At which biaxial strain in the (11-20) plane does the density of GaInO3 (P6_3/mmc) reach 7.121 g/cm³, within 0.010 g/cm³? Calculations with LDA in VASP 6.6.1 answer this. The data set covers -4.5, -3, -1.5 and 0 % and no other settings.

We start at 0 %. This gives 6.854 g/cm³. The last value was too low. It is known that stretching a crystal usually lowers its density. The next run therefore uses -1.5 %, and the result is 6.950 g/cm³.

A linear estimate places the target at about -4.2 %. So the next run is at -4.5 %, which gives 7.123 g/cm³. This meets the target of 7.121 g/cm³. The setting is -4.5 %, with 7.123 g/cm³. The search took three runs.

Below is the full list of runs, in the order they were made.

| strain (%) | density (g/cm³) |
|---|---|
| 0 | 6.854 |
| -1.5 | 6.950 |
| -4.5 | 7.123 |